At which biaxial strain in the (001) plane does the mean nearest-neighbour distance of Al3Ga5N8 (Cm) reach 1.907 Å, give or take 0.003 Å? Calculations with MACE-MPA-0 in MACE can answer that. Only -2.4, -1.2, 0, +1.2 and +2.4 % are available as settings for the runs.

At 0 %, the first calculation comes out at 1.921 Å. The value so far is too high. Since stretching a crystal usually moves its atoms apart, the next setting to try is −1.2 %, which gives 1.907 Å. That is within the tolerance, so the search ends here after two runs.